Here the target is a minimum direct gap of 1.72 eV for Al4B3P7 (Cm), within 0.01 eV, and the quantity we vary is the biaxial strain in the (001) plane. Calculations are done with HSE06@PBE in GPAW. Before the calculations, all structures were relaxed with a different method, PBE. Keep in mind that calculations are available only at -0.5, 0, +0.5 and +1 %, so the answer has to be one of these settings.

The first run, at 0 %, gives 1.67 eV.
This is too low, and one run does not tell us which way to go. A second run at +1 % gives 1.80 eV.
A linear estimate from the last two points puts the target near +0.38 %. We take the closest setting, +0.5 %, and obtain 1.72 eV.
The target is met within the tolerance, and the search is complete.